We determine the pressure at which the density of Y2Sc3AlN6 (C2/m) reaches 4.959 g/cm³ within 0.020 g/cm³, using MACE-MPA-0 calculations in MACE. Calculations are available only at the following settings: 0, 5, 10 and 15 GPa.

Starting at 15 GPa, the calculation returns 5.201 g/cm³.

The result so far is too high. Given that pressure raises the density, 5 GPa is chosen next and yields 4.972 g/cm³.

The setting 5 GPa yields 4.972 g/cm³, which satisfies the target of 4.959 g/cm³. Two runs were needed.